Finding the pressure that gives ZnO (zinc blende) its wanted volume per atom

Calculations with rigid-ion Morse in LAMMPS tell us at which pressure the volume per atom of ZnO (zinc blende) equals 10.896 Å³ within 0.040 Å³. Only the settings 0, 3, 6, 9 and 12 GPa are available for a run, and the search stays within them.

We start at 9 GPa and obtain 11.072 Å³. At this point the value is too high. The next run uses 12 GPa, because pressure lowers the volume per atom, and it gives 10.915 Å³. This meets the target of 10.896 Å³ within the tolerance, after two runs in total.